Among 9 crystals of space group Cmcm that contain oxygen, I looked for one with a longitudinal speed of sound of 4.386 km/s to within 0.200 km/s, running PBEsol in the unnamed plane-wave code on one candidate after the other.

For each candidate, the volume per atom from earlier calculations is as follows.

| candidate | volume per atom (Å³) |
|---|---|
| SrBiClO2 | 19.54 |
| TiAl2O5 | 10.16 |
| SrBiBrO2 | 20.64 |
| BaMgSO | 19.84 |
| MgZr2O5 | 13.37 |
| Li2CrO4 | 10.64 |
| Ba2SrO3 | 18.75 |
| SrBiIO2 | 22.48 |
| K2CrO4 | 17.65 |

Earlier results for crystals of space group Cmcm that contain oxygen show that those with a larger volume per atom mostly have a lower longitudinal speed of sound. That guides the choice of the next candidate.

The search begins with Li2CrO4, which gives 5.593 km/s.

To bring the value down, the next candidate has a larger volume per atom: MgZr2O5 (13.37 Å³). The result is 7.198 km/s.

Against the rule of thumb, MgZr2O5 took the value further from the target. Clearly the volume per atom does not decide everything, and the search continues. To bring the value down, the next candidate has a larger volume per atom: SrBiClO2 (19.54 Å³). The result is 3.286 km/s.

From the last two results, the linear estimate is a volume per atom of about 17.81 Å³. Among those left, K2CrO4 is nearest with 17.65 Å³. It gives 4.255 km/s.

That result is within the tolerance of the target, so this is the crystal the search was after.